Screening crystals that contain silver for a given elastic constant C12

Which of 15 crystals that contain silver has an elastic constant C12 of 26.1 GPa, within 5.0 GPa? The elastic constant C12 is calculated with PBEsol in VASP, one candidate at a time.

The formation energy of each candidate is known from earlier calculations:

```
candidate     structure  formation energy (eV/atom)
BaAgTeF          P4/nmm                     -1.9959
CsAg2PS4          I-42m                     -0.4705
CoAg            WC type                      0.4616
AlCuAg     half-Heusler                      0.1012
AgBiSe2            R-3m                     -0.2589
Ag3Au        Cu3Au type                     -0.0485
MgAg3        Cu3Au type                     -0.1734
CdAg2Au           P-3m1                     -0.0364
InAgSe2           P-4m2                     -0.3600
AgRu3            P4/mmm                      0.3624
AgAuI2              R3m                     -0.1910
ScAg2            I4/mmm                     -0.3335
AgPO3             Fd-3m                     -1.2999
NaAg3I4           P-43m                     -0.5899
In2Ni3Ag         P6/mmm                      0.0331
```

The choice is guided by a trend seen earlier for crystals that contain silver. Those with a higher formation energy mostly show a higher elastic constant C12. First calculated: Ag3Au, giving 119.5 GPa. The result is too high. We move to a crystal with a lower formation energy, AgPO3 (-1.2999 eV/atom), which gives 177.0 GPa. The result for AgPO3 moved away from the target, against the rule of thumb. So formation energy alone does not settle it, and the search goes on. Since the value lies above the target, we take BaAgTeF, whose formation energy is lower at -1.9959 eV/atom. Its result is 29.2 GPa. The result is within the tolerance. This is the crystal we were searching for.